The target is a Fermi velocity of 6.918 ×10⁵ m/s (within 0.010 ×10⁵ m/s) for LaS (rock salt). Calculations with PBEsol+SOC in Elk locate the required pressure. All structures had previously been relaxed at the PBE level. Runs are available at 0, 1, 2 and 3 GPa and at no intermediate values.

At 1 GPa, the initial calculation yields 6.830 ×10⁵ m/s. This is too low, and one run does not indicate the direction, so a second run at 0 GPa follows. It gives 6.737 ×10⁵ m/s.

From a straight line through the two latest results, the target lies near 1.9 GPa. We use 2 GPa, the closest setting, and obtain 6.921 ×10⁵ m/s. The result agrees with the target of 6.918 ×10⁵ m/s within the tolerance, and the search is complete.